In this example, the question is which of 12 crystals that contain tungsten has a mean nearest-neighbour distance of 2.6185 Å, within 0.0200 Å. We calculate the mean nearest-neighbour distance for one candidate at a time, using LDA in Quantum ESPRESSO.

We already know the mean atomic mass of all candidates. It is listed below.

```
candidate  structure  mean atomic mass (u)
ZrWSi2          Pmmm                 82.81
WMo4            I4/m                113.53
WMoSi4          C2/m                 65.36
Nb2WMo          P2/m                116.40
W6C5            C2/m                105.74
WSi2          P6/mmm                 80.00
Ba2CaWO6        I4/m                 59.46
WMoSi2Ge2       C2/m                 80.20
Ta2W3C2N3         Pm                 97.95
Ba3WO6         Fm-3m                 69.18
TaWTeS3         P3m1                 98.09
VW2CN2          P3m1                 76.44
```

What do earlier results for crystals that contain tungsten tell us? Mostly, a higher mean atomic mass goes together with a larger mean nearest-neighbour distance, and we will let this guide the choice.

Starting with WSi2, the calculation yields 2.5011 Å. That falls short, so the next candidate is ZrWSi2, with a higher mean atomic mass of 82.81 u. Its result is 2.6069 Å. Here we have found the crystal we wanted, after two runs.